This search looks among 10 crystals that contain aluminium for one whose minimum direct gap is 0.68 eV within 0.10 eV, calculating candidates one by one with PBE in FLEUR. The crystal structures used here had been relaxed beforehand with a different method, PBEsol. Each candidate's mean atomic mass, already known, appears in the table below.

| candidate | structure | mean atomic mass (u) |
|---|---|---|
| AlGa2N3 | P6_3mc | 34.74 |
| Al3InSb4 | P-43m | 85.35 |
| Al4Sb2AsP | Pmm2 | 57.17 |
| Cs2NaAlCl6 | Fm-3m | 52.85 |
| Y2Sc2AlN5 | R3m | 36.47 |
| Al3GaO6 | R-3 | 24.67 |
| YAlSe3 | Imma | 70.56 |
| AlInP2 | P3m1 | 50.94 |
| ZnAl2Se4 | I-4 | 62.18 |
| LaAlPbO4 | I4mm | 62.44 |

Since earlier results for crystals that contain aluminium show a higher mean atomic mass mostly accompanying a smaller minimum direct gap, the search among them relied on this tendency.

1. For the first candidate, AlGa2N3, the calculation gives 2.54 eV.
2. This is too high, so a crystal with a higher mean atomic mass comes next: Al4Sb2AsP, whose mean atomic mass is 57.17 u. It gives 0.66 eV.

Its value matches the target of 0.68 eV within the tolerance, so this crystal is the one the search was looking for.